The task is to find the biaxial strain in the (100) plane at which the in-plane stress of Hf3Ti2N5 (C2/m) reaches −3.54 GPa, within 0.70 GPa. This is determined by calculations with PET-OMAD-S in UPET 0.3.1. Permitted settings for the runs: -1.5, -0.75, +0.75 and +1.5 %.

At −1.5 %, the calculated value is −7.27 GPa. Given that the present value is too low and that more stretching needs more tensile stress, the appropriate next setting is +0.75 %. It gives 3.55 GPa. A straight line through the last two points meets the target at about −0.72 %, so the next run is at −0.75 %, the nearest available setting. It gives −3.71 GPa. This is within the tolerance, and the search ends.

All runs are summarised below in the order of execution.

```json
[
  {"strain (%)": -1.5, "in-plane stress (GPa)": -7.27},
  {"strain (%)": 0.75, "in-plane stress (GPa)": 3.55},
  {"strain (%)": -0.75, "in-plane stress (GPa)": -3.71}
]
```